Using LDA calculations in VASP, one crystal at a time, we look among 10 films that contain sulfur for an ionisation energy of 6.31 eV, within 0.05 eV. We start from what earlier calculations have already established, namely the band gap of each candidate, given in the table that follows.

| candidate | crystal structure | film | band gap (eV) |
|---|---|---|---|
| Ga2S3(010) | Cc | 12.6 Å | 1.876 |
| Ag3AuS2(0001) | R32 | 11.0 Å | 0.725 |
| ZnS(11-20) | R3m | 5.6 Å | 2.656 |
| Zn2SeS(11-20) | P3m1 | 5.8 Å | 2.398 |
| Zn4SeS3(11-20) | P3m1 | 7.6 Å | 2.525 |
| In2S3(0001) | R-3c | 8.7 Å | 1.685 |
| ZnCdHgS3(010) | Imm2 | 5.9 Å | 1.320 |
| CuAsS(100) | Pnma | 5.6 Å | 0.338 |
| LiAgS(100) | Cmcm | 9.0 Å | 2.053 |
| HfSnS3(010) | Pnma | 5.5 Å | 1.476 |

To guide the choice, we use what earlier results for films that contain sulfur show, namely that a larger band gap usually comes with a higher ionisation energy.

First we calculate Zn2SeS(11-20) and obtain an ionisation energy of 6.13 eV.

We are below the target and therefore move to a larger band gap. For ZnS(11-20), at 2.656 eV, we find 6.31 eV.

This crystal is therefore the one we were looking for.